**Searching crystals that contain cobalt for a given volume per atom**

Task: among 16 crystals that contain cobalt, identify one whose volume per atom is 24.97 Å³ to within 0.50 Å³. The volume per atom is obtained with PBE calculations in VASP, one crystal at a time. For every candidate the mean atomic mass is known in advance:

| candidate | structure | mean atomic mass (u) |
|---|---|---|
| Tm3Co6Hg2 | Im-3m | 114.69 |
| BaCo3Pb6 | Cmcm | 155.73 |
| DyMn2CoSi2 | Cmmm | 64.58 |
| Co3Pd2 | R-3m | 77.93 |
| MnAlCoSn | F-43m | 64.89 |
| CoCuSn2 | Pnnm | 89.97 |
| TaCo6Mo | P-6m2 | 78.81 |
| CoCu2 | I4/mmm | 62.01 |
| CaIn3TlCo | Pmma | 107.98 |
| ZnFeCo2 | P4/mmm | 59.77 |
| Al3CoNi2 | Cmmm | 42.88 |
| Co2PdIrSi8 | P4/mmm | 53.43 |
| Fe3Co2NiSn6 | Cmmm | 88.03 |
| Ho2CoSi2 | C2/m | 88.99 |
| Co2Ni4W6B | Fd-3m | 112.81 |
| Co4Ni3Mo | P-4m2 | 63.47 |

Among crystals that contain cobalt, a higher mean atomic mass has mostly gone with a larger volume per atom in earlier results, and we use this to choose.

The calculation for MnAlCoSn, taken first, gives 15.21 Å³. Since the value falls short of the target, we choose a higher mean atomic mass: Tm3Co6Hg2 (114.69 u), which gives 17.19 Å³. Below target, so the next candidate has a higher mean atomic mass. This is BaCo3Pb6, at 155.73 u, giving 24.73 Å³. We have found the crystal matching 24.97 Å³, after three runs.